### Finding the biaxial strain in the (001) plane that gives SnO (P4/nmm) a chosen volume per atom

What biaxial strain in the (001) plane brings the volume per atom of SnO (P4/nmm) to 16.681 Å³? We accept anything within 0.070 Å³ and find it with PBE+D3(BJ) calculations in VASP. The settings we can run are -3.6, -2.4, -1.2 and 0 %, and those are the only ones available to us.

At -1.2 %, our first calculation comes out at 17.195 Å³. The result is too high. It helps to recall that stretching a crystal usually gives it more volume. Following that, we try -2.4 %, which gives 16.893 Å³.

A straight line through the two most recent points crosses the target at about -3.2 %. Running at the nearest setting, -3.6 %, gives 16.550 Å³. So the search ends without a setting that works. The results for -3.6 % and -2.4 % sit on either side of 16.681 Å³, and each is outside the tolerance. Of the two, -3.6 % comes closest, with 16.550 Å³. Drawing a straight line between them, we would reach the target at roughly -3.1 %.